## Finding the biaxial strain in the (10-10) plane that gives AlGa3O6 (R3) its target mean nearest-neighbour distance

We want the biaxial strain in the (10-10) plane at which the mean nearest-neighbour distance of AlGa3O6 (R3) comes to 1.8893 Å, give or take 0.0010 Å. Calculations with PET-OMAD-S in UPET should tell us. Keep in mind that the calculations can only be done at -1.6, -0.8, 0, +0.8 and +1.6 %.

First up is 0 %, giving 1.9081 Å.

So far the result is too high. We know that stretching a crystal usually moves its atoms apart, so that points to -1.6 % as the next setting. It gives 1.8896 Å.

The search ends here, since this is within the tolerance. Total: two runs.